TiS2 (CdI2 type): matching a target in-plane stress through the biaxial strain in the (0001) plane

For TiS2 (CdI2 type), we looked for the biaxial strain in the (0001) plane at which the in-plane stress was 5.25 GPa, give or take 0.60 GPa. We ran LDA in SIESTA 5.4.2 at one setting after another. We could only run calculations at -3, -1.5, +1.5 and +3 %, so we limited the search to these settings.

We began with a run at +1.5 %, which gave 2.65 GPa. We were too low at this stage. Since more stretching needs more tensile stress, we moved to +3 %, on the side that should correct this. That run gave 5.08 GPa. Since this was close enough to the target of 5.25 GPa, no further runs were needed.